The task was to determine the strain along [0001] under uniaxial stress that brings the uniaxial stress of V2CN (P-3m1) to 3.4 GPa within 0.8 GPa. I used CHGNet 0.3.0 in the chgnet package for this. Runs are possible only at the following settings: -2, -1, +1 and +2 %.

A first run at +2 % gave a value of 7.4 GPa. It is known that more stretching needs more tensile stress. As the value was too high, the next run used +1 %, and the result was 3.8 GPa. With this result the target is met within the tolerance, after two runs.